Find the share of Pd replaced by Ni for which the volume per atom of Ti5Pd3Si8 (Pm) is 14.13 Å³, to within 0.09 Å³. The volume per atom comes from PBE calculations in SIESTA 5.4.2. The available settings are 0, 33.3, 66.7 and 100 %. There are no runs at any other setting.

At 100 %, the result is 13.88 Å³. We started at one end of the settings and landed too low. So the search continues on the only side left, with 66.7 %, giving 14.32 Å³. 66.7 % and 100 % are neighbouring settings, and the target of 14.13 Å³ lies between their results. Neither result is within the tolerance, so no setting qualifies. The closest is 66.7 %, at 14.32 Å³. A straight line between the two results reaches 14.13 Å³ at about 81 %.